# Looking for a target band gap among sheets that contain gallium

This search goes through 14 sheets that contain gallium to find one with a band gap of 1.49 eV, within 0.07 eV. The band gap is calculated for one candidate at a time, using LDA in CP2K. From previous calculations, we already know the mean nearest-neighbour distance of every candidate. They are listed below.

| candidate | form | mean nearest-neighbour distance (Å) |
|---|---|---|
| GaIn5Te6 | single layer | 2.7088 |
| AlGa2In3Se3S3 | single layer | 2.4623 |
| GaSbSe2S | single layer | 2.6020 |
| Ga3Te2Se | 2 layers | 2.4853 |
| Ga5InTe6 | single layer | 2.5526 |
| GaCuI4 | 3 layers | 2.7735 |
| GaGeTe | 2 layers | 2.4828 |
| GaIn3Se4 | single layer | 2.5506 |
| GaSbTe3 | 3 layers | 2.8792 |
| Ga6Te3Se2S | single layer | 2.4590 |
| ScGaGeTe4 | single layer | 2.7620 |
| Ga2TeSeS | single layer | 2.5178 |
| Ga2SeS | parallel, Se over Ga | 2.3773 |
| GaSb | turned 180°, Sb over Ga | 2.7358 |

Earlier results for sheets that contain gallium show that those with a larger mean nearest-neighbour distance mostly have a smaller band gap. We use that to pick the next candidate. Starting with ScGaGeTe4, we get 0.00 eV. The result is below the target, so we move to a smaller mean nearest-neighbour distance and try AlGa2In3Se3S3, at 2.4623 Å. It gives 2.07 eV. A straight line through the last two results puts the target at a mean nearest-neighbour distance of about 2.5463 Å. Of the candidates left, GaIn3Se4 comes nearest (2.5506 Å), and it gives 1.61 eV. Drawing a straight line through the last two points, the target should be near a mean nearest-neighbour distance of 2.5736 Å. We take Ga5InTe6 (2.5526 Å), the nearest one left, and get 1.50 eV. So this crystal matches within the tolerance, and the search stops here.